Choosing the pressure that gives WSnO5 (Pm) a target mean nearest-neighbour distance

The pressure is varied until the mean nearest-neighbour distance of WSnO5 (Pm) lies within 0.0002 Å of 1.8891 Å. The mean nearest-neighbour distance is obtained with PBE in GPAW. Only the settings 0, 5, 10, 15 and 20 GPa are available for calculation.

A first calculation at 0 GPa gives 1.8999 Å. The last result was too high. The relevant physical fact is that pressure usually brings the atoms closer together. Accordingly, 5 GPa was chosen next. This run gave 1.8951 Å.

The last two runs, joined by a straight line, point to about 11.3 GPa. The closest available setting, 10 GPa, gives 1.8890 Å. This is within the tolerance. The search is complete.